# Memo: density of states at the Fermi level requirement and candidate selection among crystals that contain vanadium

Question: which of 9 crystals that contain vanadium has a density of states at the Fermi level of 0.26 states/eV per atom, within 0.04 states/eV per atom? The density of states at the Fermi level is calculated for one candidate at a time with PBEsol in CP2K. Each candidate's mean atomic mass is available beforehand, as listed here.

<table>
<tr><th>candidate</th><th>structure</th><th>mean atomic mass (u)</th></tr>
<tr><td>VB</td><td>rock salt</td><td>30.88</td></tr>
<tr><td>VAgSe2</td><td>R-3m</td><td>79.19</td></tr>
<tr><td>VSi</td><td>rock salt</td><td>39.51</td></tr>
<tr><td>VC</td><td>rock salt</td><td>31.48</td></tr>
<tr><td>VN</td><td>rock salt</td><td>32.47</td></tr>
<tr><td>VWSi3Ge</td><td>P4mm</td><td>65.28</td></tr>
<tr><td>HfVNi2</td><td>P4/mmm</td><td>86.70</td></tr>
<tr><td>V4CoRu</td><td>P4/mmm</td><td>60.63</td></tr>
<tr><td>VO</td><td>rock salt</td><td>33.47</td></tr>
</table>

As earlier results for crystals that contain vanadium show, a higher mean atomic mass usually means a higher density of states at the Fermi level. Candidates are chosen with this in mind.

First up is VC, at 0.55 states/eV per atom.

With the result too high, the search moves to VB, whose mean atomic mass is 30.88 u, a lower value. It yields 0.27 states/eV per atom.

That matches the target of 0.26 states/eV per atom, and the search ends after two runs.